Which of these 11 crystals of space group P4/mmm has an elastic constant C11 of 323.92 GPa, give or take 10.00 GPa? We work through them one by one with SevenNet-l3i5+D3(BJ) runs in SevenNet 0.13.0.

Below is the formation energy per candidate, as found in earlier calculations.

```
candidate  formation energy (eV/atom)
Ca2TaAlO6                      −3.081
Ba2ZrSnO6                      −2.831
NaYSn2O6                       −2.089
K2CdBr2F2                      −2.109
K2CdI2F2                       −1.989
TaAlPb2O6                      −2.268
Ba2TaAlO6                      −3.036
LaLuAl2O6                      −3.338
BaCaHf2O6                      −3.408
K2CdCl2F2                      −2.173
CsN3                           −0.282
```

Earlier results for crystals of space group P4/mmm show that those with a higher formation energy mostly have a lower elastic constant C11, which helps pick the next candidate.

K2CdCl2F2 goes first and gives 58.68 GPa.

Too low, so we chose BaCaHf2O6, with a lower formation energy of −3.408 eV/atom. It gives 341.36 GPa.

Going by a linear estimate, the target sits at a formation energy of about −3.332 eV/atom. We ran LaLuAl2O6 (−3.338 eV/atom), the closest left, and got 327.45 GPa.

That matches 323.92 GPa within the tolerance, so this is our crystal.